Pressure as a means of setting the lattice parameter c of Rb4PdPtF12 (R-3m)

The aim is to find, by calculation with PBE in CP2K, the pressure for which the lattice parameter c of Rb4PdPtF12 (R-3m) equals 29.863 Å within 0.100 Å. Calculations are available at 0, 1.5, 3 and 6 GPa and at no other settings.

A first calculation is made at 0 GPa and returns 30.618 Å. The value so far is too high. Since pressure usually shortens the lattice parameters, the next setting is 3 GPa, which gives 29.307 Å.

According to a straight line through the two most recent results, the target lies at about 1.7 GPa. Since the nearest setting available is 1.5 GPa, the next run is made there and gives 29.870 Å. Here the result agrees with the target of 29.863 Å to within the tolerance, and the search closes after three runs.

In the table below, the runs are listed once more, in the order in which they were performed.

| pressure (GPa) | c (Å) |
|---|---|
| 0 | 30.618 |
| 3 | 29.307 |
| 1.5 | 29.870 |